This entry searches for the strain along [001] under uniaxial stress at which the density of Si3SnC4 (Amm2) is 4.364 g/cm³, allowing 0.006 g/cm³. PET-OMat-S calculations in UPET supply the values. The calculations can be set up at 0, +1.5, +3 and +4.5 %, and at no other settings.

I start at +1.5 %, which gives 4.353 g/cm³.

So far the result is too low. It is known that stretching a crystal usually lowers its density. That points to 0 % as the next setting, and it gives 4.385 g/cm³. The target of 4.364 g/cm³ sits between the results for 0 % and +1.5 %, two neighbouring settings, and neither result is close enough. So the search stops here without a match. The closest run is +1.5 %, which gives 4.353 g/cm³. A straight line between the two results would cross the target at about +1.0 %.